The task is to find the pressure that brings the volume per atom of SiGeO4 (Fmmm) to 19.750 Å³, within 0.090 Å³. Each run is a calculation with MACE-MPA-0 in MACE 0.3.16. Runs are possible at 0, 3, 6 and 12 GPa, and at no other setting.

At 3 GPa, the starting point, the value is 19.219 Å³. So far the result is too low. It is known that pressure lowers the volume per atom. The search therefore moves to 0 GPa. The value there is 19.737 Å³. The target of 19.750 Å³ is thus met. The search required two runs.